I looked for the biaxial strain in the (010) plane at which GeSnO4 (Cmmm) has a minimum direct gap of 0.22 eV, allowing 0.06 eV either way, and used PBE in VASP for every run. The settings are limited to -3, -1.5, 0 and +1.5 %, so any run has to use one of them.

The first run, at 0 %, gave 0.63 eV.

The value is too high, and one run alone does not show the direction. A second run at +1.5 % gave 0.26 eV. Since this lies within the tolerance, no further runs were needed. The search took two runs in total.